Searching crystals that contain zinc for a target mean nearest-neighbour distance

The task is to find, among 10 crystals that contain zinc, a crystal with a mean nearest-neighbour distance of 2.9282 Å, to within 0.0200 Å. Each candidate is calculated separately with r2SCAN in VASP.

Each candidate's mean atomic mass is already available. The table lists it.

| candidate | structure | mean atomic mass (u) |
|---|---|---|
| MgZn3Te4 | Amm2 | 91 |
| ZnCu2SnSeS3 | C2 | 61 |
| CdZnS2 | Pmmn | 60 |
| ZnSiPb | P6_3/mmc | 100 |
| Mg2Zn2SeS3 | Pmm2 | 44 |
| MgZn2As2P4 | P-42m | 48 |
| ZnHgSeS | P4/mmm | 94 |
| MgZnAg6 | P4/mmm | 92 |
| KZnP | P6_3/mmc | 45 |
| ZnGe3O7 | C2 | 36 |

The search is guided by earlier results for crystals that contain zinc: where the mean atomic mass is higher, the mean nearest-neighbour distance is mostly larger too. Starting with Mg2Zn2SeS3, we get 2.3861 Å. We need a higher value and therefore a higher mean atomic mass. The next candidate, MgZnAg6 (92 u), yields 2.8559 Å. A straight line through the last two results puts the target at a mean atomic mass of about 99 u. Of those left, ZnSiPb comes nearest (100 u), and it gives 2.9190 Å. This crystal meets the target of 2.9282 Å, and the search stops here.